The question here is at which biaxial strain in the (010) plane the mean nearest-neighbour distance of CoNi7Si4Ge4 (Pm) reaches 2.2904 Å, within 0.0010 Å, and we answer it with r2SCAN calculations in VASP 6.6.1. We're limited here, because the only settings available for a run are -2, -1, 0, +1 and +2 %.

Our opening run at +1 % yields 2.2941 Å.
The value so far is too high, and since stretching a crystal usually moves its atoms apart, the next setting to try is 0 %, which gives 2.2904 Å.
So we have hit the target of 2.2904 Å within the tolerance, and it took two runs in total.